## Finding the share of P replaced by As at which In4SbP3 (P-43m) reaches a given formation energy

The question is this. At which share of P replaced by As does the formation energy of In4SbP3 (P-43m) reach −0.3046 eV/atom, within 0.0010 eV/atom? Calculations with PET-MAD-S 1.6 in UPET 0.3.1 will answer it. Runs are possible at 0, 33.3, 66.7 and 100 %, and at no other setting.

A first calculation at 0 % yields −0.2944 eV/atom. The value from the first run is too high. That run used the outermost setting, so nothing lies further in that direction. We therefore turn to 66.7 %, and obtain −0.3136 eV/atom. The last two runs define a straight line. It meets the target at roughly 35 %. The closest setting available is 33.3 %, with a result of −0.3039 eV/atom. That value falls within the tolerance, and the search stops here.